Setting the volume per atom of CdS (wurtzite) by variation of strain along [0001] under uniaxial stress

For CdS (wurtzite), the strain along [0001] under uniaxial stress is sought at which the volume per atom equals 24.52 Å³ to within 0.03 Å³. The volume per atom is calculated with Stillinger-Weber using LAMMPS. Calculations could be carried out only at the following settings: -2, -1, 0, +1 and +2 %.

A first calculation was made at 0 %. It gave 24.83 Å³. The present result is too high, and because stretching a crystal usually gives it more volume, the appropriate side of the range is clear. The next run, at -1 %, returned 24.68 Å³. According to a linear estimate based on the last two runs, the target lies at about -2.1 %. The nearest possible setting is -2 %, and it gave 24.54 Å³. The result agrees with the target of 24.52 Å³ within the tolerance, so no further runs are needed. The search took three runs.